Matching the Debye temperature to a target across crystals of three elements

One of 14 crystals of three elements is wanted whose Debye temperature is 472.37 K within 20.00 K. The Debye temperature comes from MACE-MPA-0 runs in MACE 0.3.16, one crystal per run.

The candidates and their known mean atomic mass:

| candidate | mean atomic mass (u) |
|---|---|
| NbSiC2 (P3m1) | 36 |
| Mg3FeS8 (R-3) | 32 |
| Y2ZnO4 (R3m) | 44 |
| Y2C3N6 (C2/m) | 27 |
| Al6Cu2Ru (I4/mmm) | 43 |
| Si3Ge3N8 (Cc) | 30 |
| W3Si5Ge (Fmm2) | 85 |
| VAlCo2 (Heusler) | 49 |
| Pd3PtSi8 (C2/m) | 62 |
| Ca4As2Se (P-6m2) | 56 |
| MnFe2Co (Pmmm) | 56 |
| Si5Ge6Sn (Cm) | 58 |
| Si5Ge4C (Imm2) | 44 |
| Mg2TiB6 (C2/m) | 18 |

Among crystals of three elements, a higher mean atomic mass has mostly gone with a lower Debye temperature in earlier results, and the search uses this. First run: NbSiC2, giving 448.20 K. Since that is too low, Mg3FeS8, with a lower mean atomic mass of 32 u, is next. Result: 471.42 K. It meets the target 472.37 K, and the search ends with this crystal.